### Candidates among crystals of two elements for a specified minimum direct gap

Using PBEsol+D3(BJ) in SIESTA 5.4.2, I calculate the minimum direct gap of one candidate at a time, looking among 13 crystals of two elements for a value of 7.6 eV within 0.2 eV.

For each candidate, the volume per atom is already known from earlier calculations:

```
candidate     structure  volume per atom (Å³)
Li2S       antifluorite                14.615
SrF2           fluorite                15.473
CdF2           fluorite                12.921
MgF2           fluorite                 9.938
MgTe                R3m                32.385
LuF3              P-3m1                13.559
BeO            wurtzite                 6.812
AlH3               Pnnm                 9.544
MgTe          NiAs type                25.090
MgS                P3m1                22.437
CaF2           fluorite                12.961
Bi2S3              R-3m                24.241
BaF2           fluorite                18.930
```

Guide for the choice: in earlier results for crystals of two elements, crystals with a larger volume per atom have mostly had a smaller minimum direct gap.

Starting with SrF2, I obtain 7.2 eV. The result is below the target. Next is Li2S, whose volume per atom is smaller at 14.615 Å³. It gives 4.4 eV. The run for Li2S goes against the tendency. Other factors besides the volume per atom matter. Since the value falls short, I move to a smaller volume per atom and choose BeO (6.812 Å³). The result is 7.6 eV. That puts it within the tolerance of the target, so this is the crystal sought, found after three runs.